## Identification of a crystal of prescribed longitudinal speed of sound among crystals of three elements

A longitudinal speed of sound of 5.1 km/s, to within 0.2 km/s, is sought among 10 crystals of three elements. One candidate at a time is calculated with PET-OMAD-S in UPET. For each candidate, the mean nearest-neighbour distance from earlier calculations is given in the table below.

\begin{tabular}{lr}
\hline
candidate & mean nearest-neighbour distance (Å) \\
\hline
Ti3CN2 (C2/c) & 2.1010 \\
BaTaO3 (cubic perovskite) & 2.2061 \\
In3Sb2P (Imm2) & 2.6422 \\
InBO3 (R-3c) & 1.5389 \\
GeSeS (I2\_12\_12\_1) & 2.2840 \\
NaPt4Sb2 (R-3m) & 2.6954 \\
AlIn3P4 (P-43m) & 2.4455 \\
Pt4SiGe (C2/m) & 2.4538 \\
BaNbO3 (cubic perovskite) & 2.2088 \\
TlAgTe (Pnma) & 2.9401 \\
\hline
\end{tabular}

In earlier results for crystals of three elements, the mean nearest-neighbour distance and the longitudinal speed of sound mostly change in opposite directions: a larger mean nearest-neighbour distance is accompanied by a lower longitudinal speed of sound. The choice of candidates follows this trend.

1. For NaPt4Sb2, the first candidate, a longitudinal speed of sound of 2.6 km/s is calculated.
2. As the value lies below the target, BaNbO3 is selected, having a smaller mean nearest-neighbour distance of 2.2088 Å. It gives 6.6 km/s.
3. A straight line through the last two results puts the target at a mean nearest-neighbour distance of about 2.3913 Å. Of the candidates left, AlIn3P4 comes nearest, at 2.4455 Å. It gives 5.1 km/s.

The target, 5.1 km/s, is met by this crystal, which is therefore the one sought.